The question here is which pressure brings the lattice parameter c of LiBS2 (R3m) to 18.0922 Å, with a tolerance of 0.0400 Å. The runs were done with PBE in VASP. Keep in mind that runs can be done only at 0, 2, 4, 6 and 8 GPa.

The search begins with a run at 0 GPa, which gives 18.6572 Å. Our value is too high. It is known that pressure usually shortens the lattice parameters. Following that, we try 4 GPa and obtain 18.2352 Å.

A straight line through the last two runs reaches the target at about 5.4 GPa. The nearest available setting is 6 GPa, which gives 18.0724 Å. This result is close enough to 18.0922 Å, so we stop here.